### Searching crystals that contain zirconium for a given refractive index

Among 14 crystals that contain zirconium, one with a refractive index of 2.41, within 0.04, is wanted. Calculations with PBEsol in the unnamed plane-wave code treat one candidate at a time.

The table below lists the minimum direct gap of each candidate, as known from earlier calculations.

```
candidate    structure  minimum direct gap (eV)
ZrHf3O8          I-42m                    4.394
BaCaZr2O6         Amm2                    3.675
BaZr2GeO6         Pmm2                    3.346
BaSrZr2O6         Pmm2                    3.486
ZrHfPb2O6       P4/mmm                    2.355
Cs2ZrF6          Fm-3m                    7.247
ZrSiO4          P2_1/c                    2.741
Cs4ZrGeCl12       R-3m                    2.564
ZrSnO3             R3m                    2.683
ZrSi3Ge2N8          Pm                    2.545
ZrHfO4           I-4m2                    4.253
Zr3N4            I-43d                    1.616
Zr2GeSnO8          I-4                    3.598
ZrO2          fluorite                    3.763
```

Among crystals that contain zirconium, a larger minimum direct gap has in earlier results mostly gone together with a lower refractive index. The search draws on this tendency.

For Cs2ZrF6, the first candidate, the calculation yields 1.47.

Too low a result points to a crystal with a smaller minimum direct gap. The choice is BaZr2GeO6, with 3.346 eV. It yields 2.28.

A straight line through the last two results puts the target at a minimum direct gap of about 2.720 eV. Among the remaining candidates, ZrSiO4 comes nearest with 2.741 eV, and it gives 2.18.

Contrary to the rule of thumb, ZrSiO4 takes the result further from the target. Other factors besides the minimum direct gap must play a part. We go on. The next candidate, Zr3N4, has a smaller minimum direct gap of 1.616 eV, since the last result was too low. It gives 2.72.

By a linear estimate from the last two results, the target corresponds to a minimum direct gap near 2.262 eV. The closest remaining candidate is ZrHfPb2O6 (2.355 eV), which yields 2.62.

The next candidate, ZrSnO3, has a larger minimum direct gap of 2.683 eV, since the last result was too high. It gives 2.44.

This value is close enough to the target of 2.41. The search among the crystals ends here.